### BaTiO3 (cubic perovskite): biaxial strain in the (001) plane required for a given maximum zone-centre phonon frequency without LO shift

The aim was to find the biaxial strain in the (001) plane at which the maximum zone-centre phonon frequency without LO shift of BaTiO3 (cubic perovskite) reached 488.01 cm⁻¹, within 5.00 cm⁻¹. This was determined by calculations with PBEsol in Quantum ESPRESSO 7.5. Calculations could be carried out only at -4.5, -3, -1.5 and 0 %.

The first run, at -3 %, gave 516.95 cm⁻¹. The value lay above the target. Since a single run gave no direction, a second was made at 0 %, giving 465.69 cm⁻¹. A straight line through the last two runs reached the target at about -1.3 %. The nearest available setting, -1.5 %, gave 487.38 cm⁻¹. The result lay within the tolerance around the target of 488.01 cm⁻¹, so no further run was made.